Among 12 crystals of three elements, a crystal with an effective hole mass of 0.482 mₑ, within 0.040 mₑ, was sought. The effective hole mass was calculated for one candidate at a time with PBEsol in VASP 6.6.1. The table below lists the band gap of each candidate as known from earlier calculations.

```json
[
  {"candidate": "Ga3AlN4", "structure": "Pm", "band gap (eV)": 2.36},
  {"candidate": "ScAlO3", "structure": "R3", "band gap (eV)": 4.42},
  {"candidate": "ScBiH6", "structure": "Fm-3m", "band gap (eV)": 1.59},
  {"candidate": "Sc2SO2", "structure": "I4/mmm", "band gap (eV)": 1.74},
  {"candidate": "CdSiP2", "structure": "P-4m2", "band gap (eV)": 0.40},
  {"candidate": "GaInN2", "structure": "I-42d", "band gap (eV)": 0.42},
  {"candidate": "LaAlS3", "structure": "R-3c", "band gap (eV)": 1.34},
  {"candidate": "GeSnO4", "structure": "I4_1md", "band gap (eV)": 1.04},
  {"candidate": "Sc2GaN3", "structure": "I4/mmm", "band gap (eV)": 0.32},
  {"candidate": "ZnGeO2", "structure": "Pmc2_1", "band gap (eV)": 2.09},
  {"candidate": "CsAgCl2", "structure": "Cmcm", "band gap (eV)": 2.24},
  {"candidate": "CsPbF3", "structure": "R3c", "band gap (eV)": 3.23}
]
```

Within crystals of three elements, earlier results link a larger band gap to a larger effective hole mass in most cases. The candidates were chosen on this basis.

The search starts with CsAgCl2, which gives 1.270 mₑ. The value lies above the target. Sc2GaN3, whose band gap is smaller at 0.32 eV, was calculated next and gives 0.338 mₑ. A straight line through the last two results puts the target at a band gap of about 0.62 eV. Of the remaining candidates, GaInN2 (0.42 eV) comes nearest and gives 0.165 mₑ. Contrary to the expected trend, the result for GaInN2 is further from the target. The band gap is therefore not all that counts. Further candidates were calculated. Since the value falls short of the target, LaAlS3 was taken next because of its larger band gap of 1.34 eV. The result is 0.454 mₑ. The result matches the target of 0.482 mₑ within the tolerance, so this is the crystal sought.